The minimum direct gap of crystals that contain indium: a search for a target value

The task is to find, among 11 crystals that contain indium, a crystal with a minimum direct gap of 1.1 eV, give or take 0.1 eV. Calculations with r2SCAN+rVV10, carried out in the unnamed plane-wave code, are made for one candidate after another. Before these calculations, the crystal structures had been relaxed with a different method, namely r2SCAN.

We already have the mean atomic mass for all candidates, and it is listed below.

```
candidate    structure  mean atomic mass (u)
Al2GaIn2As5        R3m                 72.79
GaIn3P4             Cm                 67.26
In6As5P             Cm                 91.21
Al2In3As5          R3m                 77.30
ZnIn2F4         I4/mmm                 53.00
GaInAg2Se4         I-4                 89.52
AlInP2             R3m                 50.94
AlIn2Cu3O6        C2/m                 45.27
ScIn2Cu3O6        C2/m                 46.77
GaIn2Cu3O6        C2/m                 48.83
AlGa2InSb4         R3m                 96.04
```

For crystals that contain indium, earlier results suggest that the mean atomic mass and the minimum direct gap tend to move in opposite directions: a higher mean atomic mass mostly comes with a smaller minimum direct gap. This guides the choice of candidates.

We start with ScIn2Cu3O6, for which the calculation gives 1.4 eV.

Being above the target, the result points toward a higher mean atomic mass, so we calculate AlInP2 (50.94 u) and find 1.9 eV.

Contrary to the rule of thumb, AlInP2 takes us further from the target. The mean atomic mass evidently does not decide everything, and we carry on. Since the value lies above the target, we turn to a crystal with a higher mean atomic mass, namely Al2GaIn2As5 with 72.79 u, and obtain 0.6 eV.

A straight line through the last two results puts the target at a mean atomic mass of about 64.39 u. Of the candidates left, GaIn3P4 comes nearest, at 67.26 u, and it gives 1.1 eV.

Because this result meets the target of 1.1 eV within the tolerance, this crystal is the one the search was after.